### A target elastic constant C33 among crystals that contain bismuth

Candidates: 9 crystals that contain bismuth. Target elastic constant C33: 94 GPa, within 5 GPa. Method: SevenNet-l3i5 in SevenNet 0.13.0, one candidate at a time. Each candidate has a volume per atom from earlier calculations. These are listed below.

```
candidate,volume per atom (Å³)
KNb2BiO6 (P4/mmm),13.58
AlBi3O6 (R3),14.49
TiAlBi2O6 (R3),11.91
NaLiBi2O6 (R3),14.09
Li2NbBiO6 (R3),12.39
SrBi2O6 (P-31m),16.73
YScAlBiO6 (R3),12.78
BaMg2Bi2 (P-3m1),35.15
CuBiO3 (R-3c),13.94
```

Among crystals that contain bismuth, a larger volume per atom mostly goes with a lower elastic constant C33. Earlier results show this. The choice of candidate follows it.

The search starts with YScAlBiO6. The result is 173 GPa. The result is too high. Next is AlBi3O6, with a larger volume per atom (14.49 Å³). It gives 93 GPa. This is the crystal sought. The search ends.